### Locating a crystal of a given formation energy among crystals that contain aluminium

We ask which of 9 crystals that contain aluminium has a formation energy of -1.4452 eV/atom, within 0.0400 eV/atom, and calculate the formation energy one candidate at a time with PBEsol in VASP. The table lists the mean atomic mass of each candidate, which is already known.

```
candidate,structure,mean atomic mass (u)
Zr6AlSiC4,P-6m2,54.20
Y2Sc3Al3InN9,P31m,35.25
Al3InAg2,Fmm2,68.58
Al2GaBSb4,P3m1,77.69
Al3In2SbAs4,R3m,73.20
Al2GaIn3Sb3As3,Cm,88.18
AlSb3AsN3,P3m1,63.65
Al4AsN3,Cm,28.11
Al4CoNiRh2,P4/mmm,53.92
```

Earlier results for crystals that contain aluminium show that those with a higher mean atomic mass mostly have a higher formation energy. This guides the choice of candidates.

1. The first candidate is Al4CoNiRh2, and its formation energy comes out as -0.8336 eV/atom.
2. The result exceeds the target. We therefore pick Y2Sc3Al3InN9, whose mean atomic mass is lower at 35.25 u, and obtain -1.4386 eV/atom.

That matches the target of -1.4452 eV/atom, and the search stops after two runs.